Target: an elastic constant C44 of 63.94 GPa, within 5.00 GPa, among 11 crystals that contain tantalum. Candidates are run one by one with PET-OMat-S in UPET 0.3.1. Earlier calculations give the following formation energy for the candidates.

```
candidate	structure	formation energy (eV/atom)
TaCoSn	half-Heusler	-0.27
TaRuCN	P-6	0.10
TaVCo2	P4/mmm	-0.14
TiTaCrN3	P-3m1	-1.06
TaW2N3	P-6m2	-0.53
Ta3Mo3Si2C4	P3m1	-0.39
HfTaVC2	R3m	-0.59
TaCo4W	F-43m	-0.10
TaRu2W	Heusler	0.07
TaNiSi2	I4/mmm	-0.18
TaNbMoC2	R3m	-0.46
```

Earlier results show a pattern for crystals that contain tantalum. Those with a higher formation energy mostly have a lower elastic constant C44, which guides the next pick. TaCo4W is run first and yields 131.08 GPa. Too high. Next comes TaRuCN, with a higher formation energy of 0.10 eV/atom, giving 34.47 GPa. A linear estimate gives a formation energy of about 0.04 eV/atom. The closest remaining candidate is TaRu2W, at 0.07 eV/atom, with 64.04 GPa. The match to 63.94 GPa identifies this crystal as the one sought. Three runs were made in all.